## Biaxial strain in the (001) plane as a means of setting the volume per atom of CoMoSi (half-Heusler)

This study seeks the biaxial strain in the (001) plane that brings the volume per atom of CoMoSi (half-Heusler) to 13.95 Å³, within 0.02 Å³, by means of PET-OMat-S calculations with UPET 0.3.1. The available runs are restricted to settings of -3, -2, -1 and 0 %.

The first run, at −3 %, gives 13.84 Å³.
The value obtained so far is too low. Since stretching a crystal usually gives it more volume, the next run used −2 %, which gave 13.95 Å³.
This falls within the tolerance, and the search is accordingly concluded.